We looked for the pressure that brings the lattice parameter c of Na2HgO2 (I4/mmm) to 13.1920 Å, with a tolerance of 0.0100 Å, using PET-OMAD-S in UPET. The calculations could be done at 0, 2.5, 5 and 7.5 GPa only.

At 0 GPa, the result is 13.2996 Å. So far the value is too high. We know that pressure usually shortens the lattice parameters, so the next step was 2.5 GPa, which gave 13.1934 Å. That lies within the tolerance of the target, so no more runs are needed.